Here the question is which of 13 crystals that contain boron reaches a formation energy of -1.19 eV/atom, give or take 0.05 eV/atom. The formation energy is computed for one candidate at a time, with PET-OMAD-S+D3(BJ) in UPET.

The table gives the known mean atomic mass of every candidate.

| candidate | mean atomic mass (u) |
|---|---|
| AlGa2B3N6 (P-6) | 24 |
| GaBAsN (P-6m2) | 42 |
| AlB7N8 (Cm) | 13 |
| GaB4As2N3 (Cm) | 30 |
| Zn3GaBN4 (Cc) | 37 |
| ScInBN3 (Cm) | 35 |
| InB4As2N3 (Cm) | 35 |
| Sc2AlGaB2N6 (Cm) | 24 |
| GaB2Sb2As (Imm2) | 68 |
| AlB5N6 (P-6m2) | 14 |
| AlBN2 (Pmc2_1) | 16 |
| GaAg2BTe3Se (P1) | 95 |
| Al4B3As6N (R3m) | 43 |

We can use a trend from earlier results for crystals that contain boron: those with a higher mean atomic mass mostly show a higher formation energy.

Starting with Al4B3As6N, we obtain -0.09 eV/atom. This is too high, so we move to a crystal with a lower mean atomic mass: AlB7N8, with 13 u. It gives -1.19 eV/atom. This matches the target of -1.19 eV/atom within the tolerance, so this crystal is the one we were looking for, found after two runs.